The question here is at which pressure the mean nearest-neighbour distance of LaCu2 (P6/mmm) reaches 2.6383 Å, within 0.0030 Å, and calculations with PBEsol in Quantum ESPRESSO are used to answer it. The search is confined to the settings 0, 2.5, 5, 7.5 and 10 GPa, since these are the only ones at which a run can be made.

The search opens with a run at 2.5 GPa, which gives 2.6549 Å. It is known that pressure usually brings the atoms closer together. With the current value too high, this fixes the side on which the search must continue, and the run with 7.5 GPa returned 2.6208 Å.

On a linear estimate based on the last two runs the target lies at roughly 4.9 GPa. Of the settings available, 5 GPa comes closest, and there the result is 2.6376 Å. The result falls within the tolerance of the target, and the search is complete after three runs.